Screening of crystals that contain indium for a chosen band gap

We seek, among 12 crystals that contain indium, a crystal whose band gap equals 0.732 eV to within 0.080 eV. Each candidate is computed in turn with LDA in SIESTA. The structures used here come from relaxations with r2SCAN. The mean atomic mass of each candidate is already known and listed below.

| candidate | structure | mean atomic mass (u) |
|---|---|---|
| ScInO3 | P6_3/mmc | 41.55 |
| ScAlInN3 | P3m1 | 38.13 |
| InPd2P | Pmn2_1 | 89.66 |
| AlGaIn2N4 | Aem2 | 47.80 |
| AlGa4InN6 | Cm | 42.06 |
| In4Ag | I4/mmm | 113.43 |
| Sr2TaInO6 | I4/m | 56.70 |
| GaIn3Te4 | Pmmm | 115.57 |
| In2CoAg3O6 | C2/m | 59.01 |
| InB3P4 | P-4m2 | 33.89 |
| Ga4In4AsP7 | Pm | 64.37 |
| In6As5N | P31m | 89.79 |

Guided by earlier results for crystals that contain indium, in which a higher mean atomic mass mostly accompanies a smaller band gap, the search picks candidates accordingly.

First in line is AlGaIn2N4, with a band gap of 1.066 eV. A higher mean atomic mass is needed, and Sr2TaInO6 (56.70 u) is calculated next, returning 3.984 eV. Against expectation, Sr2TaInO6 moves the result away from the target, so more than mean atomic mass is at work. The search proceeds. Next is GaIn3Te4, whose mean atomic mass of 115.57 u is higher. Its result is 0.000 eV. The linear estimate for mean atomic mass is about 104.75 u. Of the remaining candidates, In4Ag (113.43 u) is nearest and returns 0.000 eV. Next is In6As5N, whose mean atomic mass of 89.79 u is lower. Its result is 0.000 eV. Since the value is too low, Ga4In4AsP7 is tried next, having a lower mean atomic mass of 64.37 u. It yields 0.765 eV. Since this agrees with the target of 0.732 eV, the search ends with this crystal.